Among 10 crystals of space group Cm, is there one whose maximum zone-centre phonon frequency without LO shift comes to 337.2 cm⁻¹, within 20.0 cm⁻¹? The maximum zone-centre phonon frequency without LO shift of each candidate is worked out in turn, using PET-MAD-S 1.6 in UPET.

The candidates and their known values of mean atomic mass are these:

| candidate | mean atomic mass (u) |
|---|---|
| Pb2Bi2Te5 | 163.4 |
| Ge2Bi2Te5 | 133.5 |
| InBSbN | 65.3 |
| LiPSe2 | 49.0 |
| Al2InBi2As | 110.3 |
| BaMgI2F2 | 75.6 |
| Sn2Bi2Te5 | 143.7 |
| Ti3Ta2CN4 | 57.4 |
| Si4Ge4PbC | 62.2 |
| Al3GaSb3P | 68.4 |

Among crystals of space group Cm, a higher mean atomic mass has usually gone together with a lower maximum zone-centre phonon frequency without LO shift. That pattern steers the search.

The first candidate is InBSbN, with a maximum zone-centre phonon frequency without LO shift of 1475.6 cm⁻¹. Since the value is above the target, a crystal with a higher mean atomic mass comes next. Pb2Bi2Te5, whose mean atomic mass is 163.4 u, yields 118.1 cm⁻¹. A linear estimate from the two latest results places the target at about 147.6 u in mean atomic mass. Sn2Bi2Te5, at 143.7 u, is the closest remaining candidate, giving 125.2 cm⁻¹. That is too low, so the next candidate should have a lower mean atomic mass: Ge2Bi2Te5, with 133.5 u. It gives 166.2 cm⁻¹. The last result is too low. Going to a lower mean atomic mass means Al2InBi2As, with 110.3 u, and its result is 329.9 cm⁻¹. With that result, the search has found its crystal, after five runs.